**Looking for a target formation energy among crystals that contain zinc**

Out of 12 crystals that contain zinc, we want the one with a formation energy of -0.92 eV/atom, give or take 0.07 eV/atom. Each candidate gets its own r2SCAN run in the unnamed code.

First, the mean nearest-neighbour distance of each candidate. These come from earlier calculations.

```
candidate	structure	mean nearest-neighbour distance (Å)
ZnCu	R-3m	2.58
HfZnN2	P3m1	2.03
Mg3Zn2CdSe3S3	P31m	2.42
Zn2NiPt	Pmmm	2.56
Mg3ZnO4	R-3m	2.10
ZnPb2H6	I4/mmm	2.05
Zn4Cd8Te4Se5S3	P1	2.54
MgZn3Sb2S	P4/mmm	2.66
YZn2	cubic Laves	2.87
ZnPbTeSe	P3m1	2.69
Mg2ZnHgO4	Amm2	1.99
ZnAlPSe	R3m	2.37
```

In crystals that contain zinc, earlier results link the two. A larger mean nearest-neighbour distance mostly means a higher formation energy. We let that steer the choice.

We start with ZnPbTeSe. Its formation energy comes out at -0.48 eV/atom. That's above the target. We go for a smaller mean nearest-neighbour distance: Zn4Cd8Te4Se5S3, with 2.54 Å. Result: -0.70 eV/atom. A linear estimate from the last two results says: mean nearest-neighbour distance near 2.39 Å. The nearest candidate left is ZnAlPSe, with 2.37 Å. Result: -0.79 eV/atom. Draw a straight line through the last two results. Target at a mean nearest-neighbour distance of about 2.12 Å. So we take Mg3ZnO4, whose mean nearest-neighbour distance is 2.10 Å. That gives -2.61 eV/atom. So the search ends without a match. From what we have seen, and from the rule we used, the right crystal would have its mean nearest-neighbour distance between 2.10 Å and 2.37 Å. No remaining candidate has that. The closest was ZnAlPSe, with -0.79 eV/atom.